We want the density of AlNiCu (Imma) to equal 6.561 g/cm³, within 0.010 g/cm³. The setting we vary is the pressure. Each run is a MACE-MPA-0 calculation in MACE. Only the following settings can be chosen for a run: 0, 1.5, 3, 4.5 and 6 GPa.

The first run is at 0 GPa. It gives 6.494 g/cm³. The current value is too low. Here the physics helps, since pressure raises the density. The next setting is therefore 1.5 GPa. It gives 6.563 g/cm³. The result is close enough to the target of 6.561 g/cm³. We can stop the search now. Interpolating between our results gives a more precise estimate. The value 6.561 g/cm³ would be reached at roughly 1.46 GPa.